**Finding the right share of Y replaced by Bi for a target mean nearest-neighbour distance of LaY3Se4 (Pm-3m)**

We want to find the share of Y replaced by Bi at which LaY3Se4 (Pm-3m) has a mean nearest-neighbour distance of 3.034 Å, to within 0.008 Å. The calculations use LDA in VASP. Calculations can be done at 0, 33.3, 66.7 and 100 % and at no other settings.

Our first calculation is at 0 %, and it gives 2.872 Å.

We started at the edge of the range and landed too low. From here the search can only go one way, so we try 66.7 %. This gives 2.967 Å.

Closer, but short of the target, so the next run is at 100 %, a bit further. Result: 3.030 Å.

That meets the target, so we stop after three runs.